**Searching crystals that contain gold for a given Young's modulus**

Which of 9 crystals that contain gold has a Young's modulus of 60 GPa, within 5 GPa? This is answered by calculating the Young's modulus of one candidate at a time, with PBE in VASP 6.6.1.

The following table collects the mean nearest-neighbour distance of the candidates, as found in earlier calculations.

```
candidate           mean nearest-neighbour distance (Å)
LiZn2Au (Heusler)                                  2.70
CsKAu2 (P4/mmm)                                    3.54
CsRbAu2 (P4/mmm)                                   3.68
AlAuSe2 (P6_3/mmc)                                 2.47
ScAuHg2 (Heusler)                                  2.98
NbAu3Se2S2 (Cmm2)                                  2.46
CoAu (P4/mmm)                                      2.73
GaAuO2 (P6_3/mmc)                                  2.05
AgAu (R-3m)                                        2.92
```

Within crystals that contain gold, previous results show an opposite trend between the two properties: as the mean nearest-neighbour distance increases, the Young's modulus mostly decreases. The next candidate is chosen with this in mind. First, CsKAu2 is calculated. Its Young's modulus is 17 GPa. Too low, so the next choice is ScAuHg2, whose mean nearest-neighbour distance is smaller (2.98 Å). The result is 43 GPa. Drawing a straight line through the last two points gives a mean nearest-neighbour distance of roughly 2.61 Å for the target, and the nearest remaining candidate, LiZn2Au (2.70 Å), yields 65 GPa. With this result the search is complete. It took three runs in total.